Sought is the pressure at which ZrTiO4 (P-4m2) has a density of 5.083 g/cm³, within 0.010 g/cm³. Calculations with rigid-ion Morse in LAMMPS are used. The settings available for runs are limited to 0, 2, 4 and 6 GPa.

A first run is made at 0 GPa, giving 4.981 g/cm³. It is known that pressure raises the density. With the current value too low, 2 GPa was therefore chosen next, and 5.076 g/cm³ was obtained. Since the target is reached within the tolerance, the search is complete.